For ZnSe (wurtzite), the strain along [0001] under uniaxial stress giving a minimum direct gap of 1.408 eV (within 0.004 eV) is determined by PBE+D3 calculations in GPAW 26.7.0. The crystal structures were relaxed beforehand with PBEsol. Results can be obtained for -0.5, 0, +0.5 and +1 %, but not for intermediate or other settings.

The run at 0 % comes first and gives 1.437 eV. Too high, and the direction is not yet known. A probe at -0.5 % gives 1.465 eV. Fitting a straight line to the last two runs puts the target near +0.52 %. At +0.5 %, the nearest available setting, the result is 1.408 eV. The result meets the target of 1.408 eV within tolerance, so the search stops here, after three runs.